## Finding the biaxial strain in the (0001) plane that gives WSe2 (P6_3/mmc) a chosen density

Our question: at what biaxial strain in the (0001) plane does the density of WSe2 (P6_3/mmc) reach 9.176 g/cm³, within 0.030 g/cm³? We answer it with PBE+D3(BJ) calculations in GPAW. We can only run the calculation at a fixed set of settings. These are -1.2, 0, +1.2 and +2.4 %.

Run one, at 0 %, gives 9.553 g/cm³. We are too high at the moment. Recall that stretching a crystal usually lowers its density. This points us to +1.2 %, which gives 9.371 g/cm³. Draw a straight line through the last two runs. It reaches the target at about +2.5 %. The nearest available setting is +2.4 %. It gives 9.193 g/cm³. This is close enough to the target of 9.176 g/cm³. We stop here.